Using PBE in SIESTA 5.4.2, I searched for the biaxial strain in its plane that brings the density of states near the Fermi level of TaS2 (single layer) to 0.65 states/eV per atom, within 0.01 states/eV per atom. Runs can be done at 0, +1, +2 and +4 % and at no other setting.

I began with a run at 0 % and got 0.52 states/eV per atom. Starting from the extreme setting gave a result below the target, so there was only one direction left to go. I moved to +1 %, and the result was 0.55 states/eV per atom.

The last two runs put the target at about +4.3 % on a straight line. At +4 %, the nearest available setting, I got 0.65 states/eV per atom. Since this lies within the tolerance, no further runs were needed. The search took three runs in total.